# Which share of Zn replaced by Cd brings ZnS (zinc blende) to the wanted bulk modulus

You wanted to know at which share of Zn replaced by Cd ZnS (zinc blende) has a bulk modulus of 66 GPa, to within 1 GPa. I ran PBEsol in VASP at several settings to find out. Runs are possible at 0, 25, 50, 75 and 100 % and at no setting in between.

I started at 0 %, which gave 79 GPa. After the first result came back too high at an end of the range, the search could only go one way. 25 % was next in line and returned 74 GPa. A linear estimate from the last two runs gives about 65 %. Running at 75 %, the nearest setting available, gave 66 GPa. With that, the target of 66 GPa is met within the tolerance, and the search is done.

The table that follows lists the same runs again, in the order in which they were made.

```
share replaced (%),bulk modulus (GPa)
0,79
25,74
75,66
```